### Setting the minimum direct gap of ZrSiO4 (I4_1/amd) through the biaxial strain in the (110) plane

For ZrSiO4 (I4_1/amd), find the biaxial strain in the (110) plane that gives a minimum direct gap of 5.113 eV, within 0.020 eV. Method r2SCAN, program unnamed. Runs are possible only at 0, +1.5, +3 and +4.5 %.

At +3 % the result is 5.288 eV.

Too high. A second run at +4.5 % shows which way to go. It gives 5.126 eV.

That meets the target of 5.113 eV within tolerance after two runs. Search complete.